A hunt through crystals of space group Imma that contain oxygen for a given density

Which of 16 crystals of space group Imma that contain oxygen has a density of 5.113 g/cm³, within 0.070 g/cm³? We calculate the density for one candidate at a time, with MACE-MPA-0 in MACE.

One property is known from the start: the mean atomic mass. The table lists it for every candidate.

```
candidate	mean atomic mass (u)
SrSnO3	51
LaAlO3	43
In2CdO4	58
MgGa2O4	33
Mg2NbO4	29
SrHfO3	63
La2ZrHfO7	60
AlInO3	38
MgZnO2	30
GaInCuO4	45
Cd3SiO	76
SrZrO3	45
ZnCdSnO4	51
InGaZnO4	45
LaNdZr2O7	53
HfSnO4	60
```

For crystals of space group Imma that contain oxygen, earlier results point one way. When the mean atomic mass is higher, the density is mostly higher too. That helps decide which candidate to try.

1. First up is LaAlO3, with a density of 6.357 g/cm³.
2. The result is above the target. We turn to a crystal with a lower mean atomic mass: Mg2NbO4, at 29 u. Its result is 4.169 g/cm³.
3. A linear estimate puts the ideal mean atomic mass at about 35 u. Among those left, MgGa2O4 is nearest with 33 u. It gives 5.145 g/cm³.

That matches the target of 5.113 g/cm³. The search ends here, after three runs.